Which of 16 crystals that contain sulfur reaches a band gap of 6.73 eV, within 0.20 eV? GLLB-SC calculations in GPAW test one candidate at a time. The geometries used here were relaxed with PBEsol beforehand. Below, the mean atomic mass of each candidate, known in advance.

| candidate | mean atomic mass (u) |
|---|---|
| RbSO2F (P2_1/m) | 34 |
| MgSO4 (I-4) | 20 |
| MgCd5S6 (P3m1) | 65 |
| Cs2HfS3 (P2_1/m) | 90 |
| KCu3S2 (C2/m) | 49 |
| Zn4TeSe2S (P-42m) | 72 |
| Zn4Be2TeSe3S2 (Cm) | 59 |
| Ge5Te2Se2S (Cm) | 81 |
| Cu2GeS3 (Cc) | 49 |
| Cs2CdS2O6 (R-3m) | 49 |
| Zn3As2S2Cl8 (C2/m) | 46 |
| Zn4SeS3 (Pm) | 55 |
| MgHgS2 (P3m1) | 72 |
| PtS (P4_2/mmc) | 114 |
| Zn2Pb2SeS3 (P3m1) | 90 |
| BaZrS3 (Pnma) | 65 |

The choice is guided by earlier results for crystals that contain sulfur: a higher mean atomic mass has mostly come with a smaller band gap.

The first candidate, PtS, gives 1.27 eV. To go up, the next choice is BaZrS3, whose mean atomic mass of 65 u is lower. It gives 2.24 eV. The result is too low. Next comes MgSO4, whose mean atomic mass is lower (20 u). It gives 10.64 eV. A straight line through the last two results puts the target at a mean atomic mass of about 41 u. Of those left, Zn3As2S2Cl8 comes nearest (46 u) and gives 4.10 eV. Linear estimate: a mean atomic mass of about 36 u. Nearest remaining candidate RbSO2F (34 u), result 6.71 eV. The result meets the target of 6.73 eV, which ends the search with this crystal.